Which of these 10 crystals that contain lanthanum has a Debye temperature of 280.66 K, within 8.00 K? We find out by calculating one candidate after another with HSE06 in the unnamed code.

Known mean nearest-neighbour distances of the candidates, from earlier calculations:

| candidate | mean nearest-neighbour distance (Å) |
|---|---|
| LaAlGa (P-6m2) | 2.804 |
| La4TeSO4 (Cmmm) | 2.588 |
| LaWO4 (Cmmm) | 2.018 |
| La2Se3 (P-3m1) | 2.996 |
| La3GaO (Pm-3m) | 2.709 |
| La2CuAu (P4/mmm) | 3.227 |
| La3YO (Pm-3m) | 2.813 |
| La3InO (Pm-3m) | 2.749 |
| LaGa2Ag3O6 (C2/m) | 2.071 |
| La2TaN3O (Immm) | 2.140 |

In earlier results for crystals that contain lanthanum, mean nearest-neighbour distance and Debye temperature mostly move in opposite directions: a larger mean nearest-neighbour distance, a lower Debye temperature. That tells us where to look. The first crystal calculated is LaGa2Ag3O6. Result: 331.63 K. Too high. So next a crystal with a larger mean nearest-neighbour distance: La2TaN3O, whose mean nearest-neighbour distance is 2.140 Å. It gives 478.80 K. The rule of thumb fails for La2TaN3O: its result moves away from the target. The mean nearest-neighbour distance is not the whole story, and we keep going. Since that is too high, we pick a crystal with a larger mean nearest-neighbour distance, namely La2Se3 at 2.996 Å. It gives 179.59 K. A straight line through the last two results puts the target at a mean nearest-neighbour distance of about 2.707 Å. Of the candidates left, La3GaO comes nearest, at 2.709 Å, and gives 284.77 K. This is the crystal that was sought, with a value matching 280.66 K.